## Searching among crystals of space group P-43m that contain bromine for a crystal with a target maximum zone-centre phonon frequency without LO shift

The maximum zone-centre phonon frequency without LO shift is to be calculated with PBEsol in VASP 6.6.1, one crystal at a time, until one of 12 crystals of space group P-43m that contain bromine is found with a value of 270.4 cm⁻¹, within 20.0 cm⁻¹.

Earlier calculations give the volume per atom for every candidate, as the following table shows.

| candidate | volume per atom (Å³) |
|---|---|
| Li4BrN | 20.210 |
| Au4BrN | 22.054 |
| Cs4BrN | 66.138 |
| Sr4GeBr4 | 39.724 |
| Ca4GeBr4 | 34.499 |
| Na3LiBr4 | 31.996 |
| Zn4GeBr4 | 26.407 |
| Cu4BrN | 17.293 |
| Ag4BrN | 22.943 |
| Mg4GeBr4 | 29.016 |
| Cu3AgBr4 | 23.436 |
| Ba4GeBr4 | 46.009 |

Among crystals of space group P-43m that contain bromine, a larger volume per atom has mostly gone together with a lower maximum zone-centre phonon frequency without LO shift in earlier results. The search uses this as a guide.

The first run is for Cu4BrN and gives 694.9 cm⁻¹.

Since the value is too high, the next crystal should have a larger volume per atom. The choice is Sr4GeBr4, at 39.724 Å³, and it yields 155.1 cm⁻¹.

Assuming a linear relation through the last two results, the target corresponds to a volume per atom of about 34.933 Å³. The remaining candidate closest to this is Ca4GeBr4, with a volume per atom of 34.499 Å³, and it yields 209.0 cm⁻¹.

Joining the last two results by a straight line gives a volume per atom of roughly 28.547 Å³ for the target. The nearest candidate left is Mg4GeBr4 (29.016 Å³), and it gives 267.0 cm⁻¹.

The deviation is within the tolerance. The crystal sought has therefore been found after four runs.